Among 11 point defects in crystals that contain platinum, we want one whose change in volume per atom is −1.654 %, within 0.200 %. The change in volume per atom comes from PBE calculations in SIESTA, one crystal at a time. We already know the distance to the site's neighbours of every candidate from earlier calculations:

```
candidate   crystal structure                                           defect  mean distance to neighbours (Å)
Li4Ga2PdPt                R3m                       Si-doped, cell of 32 atoms                           2.5573
Pt3PO4F3                   R3                                            25% N                           1.8065
PdPtS2                   Pmmm                                          16.7% P                           2.3136
Pt2SiGe                    Pm                                           25% Al                           2.7090
Ni7Pt                    C2/m                                         14.3% Pd                           2.5950
PdPt3Si4                   Pm  8.33% Ni, +1% biaxial strain in the (010) plane                           2.6192
Cu3PtSn4                 P2/m                                         8.33% Zn                           2.7684
Li2PtH4                I4/mmm                       Cu-doped, cell of 28 atoms                           1.5621
PtIrSiGe                   Pm                                         12.5% Al                           2.6646
Al4Ni3Pt               P4/mmm                                         8.33% Ag                           2.5947
NiPt4Si5                 P3m1                                         6.67% Al                           2.5972
```

For point defects in crystals that contain platinum, earlier results show that a larger distance to the site's neighbours mostly goes with a larger change in volume per atom. We use this to pick the next candidate.

1. We start with Ni7Pt with 14.3% Pd. Its change in volume per atom comes out as 5.162 %.
2. This is too high. So we pick a crystal with a smaller distance to the site's neighbours: Cu-doped Li2PtH4, with 1.5621 Å. It gives −3.122 %.
3. From the last two points, a straight line suggests a distance to the site's neighbours near 1.7451 Å. We take Pt3PO4F3 with 25% N, which has 1.8065 Å. The result is −1.737 %.

So this crystal is the one we wanted. We stop.